Which crystal fits? A target surface energy among films with (110) faces

We search 12 films with (110) faces for a surface energy of 1.7 J/m², within 0.1 J/m². Each candidate needs its own calculation. These use LDA in SIESTA 5.4.2.

For each candidate, the mean nearest-neighbour distance is already known from previous calculations. The table collects them.

\begin{tabular}{lrrr}
\hline
candidate & crystal structure & film & mean nearest-neighbour distance (Å) \\
\hline
CoNiPd2(110) & Pmmm & 4.3 Å & 2.43 \\
Pd(110) & fcc & 6.9 Å & 2.63 \\
ZnTe(110) & zinc blende & 8.7 Å & 2.59 \\
MnPtSb(110) & half-Heusler & 11.0 Å & 2.59 \\
Cu(110) & fcc & 18.9 Å & 2.46 \\
SrSe(110) & rock salt & 11.0 Å & 3.00 \\
AlCo(110) & CsCl type & 3.9 Å & 2.45 \\
AlPt(110) & CsCl type & 8.7 Å & 2.56 \\
MgO(110) & rock salt & 18.0 Å & 2.06 \\
ZnCdPt2(110) & P4/mmm & 8.2 Å & 2.62 \\
Ti2C(110) & Fd-3m & 8.6 Å & 2.06 \\
MgAu(110) & CsCl type & 4.6 Å & 2.77 \\
\hline
\end{tabular}

Among films with (110) faces, a larger mean nearest-neighbour distance mostly goes with a lower surface energy. This is known from earlier results. It guides the choice of candidates.

We begin with Cu(110), which gives 2.5 J/m².

The result is above the target. The next candidate should have a larger mean nearest-neighbour distance. We take MgAu(110), whose mean nearest-neighbour distance is 2.77 Å. It gives 1.3 J/m².

By a straight line through the last two results, we need a mean nearest-neighbour distance of about 2.67 Å. Pd(110) has 2.63 Å, the nearest value left. Its result is 2.3 J/m².

Look at the range of mean nearest-neighbour distance that the search points to. It runs from 2.63 Å to 2.77 Å. This range follows from the results so far and from the rule that guided the search. None of the remaining candidates lies in it. Of all crystals tried in the three runs, MgAu(110) came nearest, at 1.3 J/m². So the search ends without finding the wanted crystal.